This section determines the pressure that gives TaInAg2O5 (P4mm) a lattice parameter a of 3.933 Å, within 0.003 Å, from r2SCAN calculations in VASP. The available settings are limited to 0, 5, 10 and 15 GPa.

At 15 GPa, the first calculation yields 3.919 Å. So far the result is too low. From physics, pressure usually shortens the lattice parameters. This points to 5 GPa, and the run gives 3.952 Å.

The last two runs define a straight line that meets the target at about 10.8 GPa. We therefore calculate at 10 GPa, the nearest option, which gives 3.933 Å. This lies within the tolerance of the target, and the search ends here.